**Searching crystals that contain scandium for a target refractive index**

Target: a refractive index of 2.20, within 0.04, among 9 crystals that contain scandium. Candidates were calculated one by one with r2SCAN+D3(BJ) in the unnamed code.

Earlier calculations give the minimum direct gap of each candidate:

| candidate | minimum direct gap (eV) |
|---|---|
| ScNbO4 (P2/c) | 4.1 |
| LaScO3 (P-6m2) | 2.4 |
| LiScO2 (R-3m) | 4.5 |
| YScAlN3 (P3m1) | 1.9 |
| ScInN2 (Pmn2_1) | 2.0 |
| ScAlO3 (R3c) | 5.4 |
| ScAuO2 (R-3m) | 2.2 |
| CuScO2 (R-3m) | 2.5 |
| YScGaN3 (P3m1) | 2.2 |

For crystals that contain scandium, earlier results show that a larger minimum direct gap mostly goes with a lower refractive index. The choice of candidate follows this.

The first candidate is CuScO2, with a refractive index of 2.35. Too high. A larger minimum direct gap should help, so ScNbO4 (4.1 eV) comes next, giving 2.23. This crystal matches the target of 2.20, and the search stops.